For TaVO5 (Pmc2_1), the biaxial strain in the (001) plane is varied until the effective electron mass reaches 1.427 mₑ within 0.010 mₑ. Each run is a PBEsol calculation in VASP. At present, the runs are limited to 0, +1.5, +3 and +4.5 %.

First, at 0 %: 1.626 mₑ. Starting from an end of the range produced a value that was too high, so all remaining candidates lie on one side. Next in line is +1.5 %, with a result of 1.515 mₑ. By a linear estimate from the last two runs, the target lies at about +2.7 %. Running at +3 %, the nearest available setting, gives 1.423 mₑ. Since this lies within the tolerance of the target, no further runs are needed.